The aim here is to identify, among 14 crystals that contain gallium, a crystal whose volume per atom equals 20.623 Å³ within 0.700 Å³. Candidates are calculated one after another with LDA in CP2K. The mean atomic mass of each candidate, already known, is listed in the following table.

```
candidate      structure  mean atomic mass (u)
GaInBi2O6          P-6m2                 69.85
Ga2In4Sb3AsP2         P1                 91.74
GaInSbAs              Pm                 95.31
YGaN2           I4_1/amd                 46.66
Al3Ga2InN6          P31m                 34.94
Ga2CuPSe2          I-4m2                 65.32
Ga3AsP2             P3m1                 57.67
Ga2B2PN3            Pmm2                 29.26
Al2Ga3InAs6         P3m1                 68.96
Ga2In2Sb3P          Cmm2                 95.67
ZnGa2GeO6          P-6m2                 37.34
MnGaCo2          Heusler                 60.63
AlGaIn2SbAs3          Cm                 84.11
GaCuO2              R-3m                 41.32
```

Among crystals that contain gallium, a higher mean atomic mass has in earlier results mostly gone together with a larger volume per atom. The search draws on this tendency.

The search begins with Ga2B2PN3, whose volume per atom is calculated to be 13.090 Å³. Being too low, this value points to a crystal with a higher mean atomic mass. Ga3AsP2, with 57.67 u, is calculated next and gives 20.517 Å³. This identifies the crystal sought, and the search concludes after two runs.